# The maximum zone-centre phonon frequency without LO shift of AlN (wurtzite) as a function of pressure

At which pressure does AlN (wurtzite) reach a maximum zone-centre phonon frequency without LO shift of 743 cm⁻¹, within 2 cm⁻¹? We answer this with PBE calculations in Quantum ESPRESSO. Any run has to use one of 0, 3, 6, 9 and 12 GPa.

We start at 0 GPa and obtain 706 cm⁻¹. Since the opening run used a limiting setting and its value was too low, only one side is left to try. Running 6 GPa next gives 731 cm⁻¹. Linearly, the last two runs point to about 8.9 GPa. Running at 9 GPa, the nearest available, yields 742 cm⁻¹. This lies within the tolerance of the target, so the search ends after three runs.